We seek the share of K replaced by Rb at which the transverse speed of sound of KF (rock salt) equals 2.647 km/s to within 0.040 km/s. The calculations use PBEsol as implemented in VASP. Runs are limited to 0, 25, 50, 75 and 100 %, and no intermediate settings are available.

The first run, at 25 %, gives 2.402 km/s. The value falls short of the target. Since one run alone does not indicate the direction, we try 50 % next and obtain 2.211 km/s. The direction was wrong, so the search continues on the other side, at 0 %. It yields 2.659 km/s. With this, the target of 2.647 km/s is met within the tolerance, and the search stops here. An interpolation between the runs places the exact value of 2.647 km/s at about 1.2 %.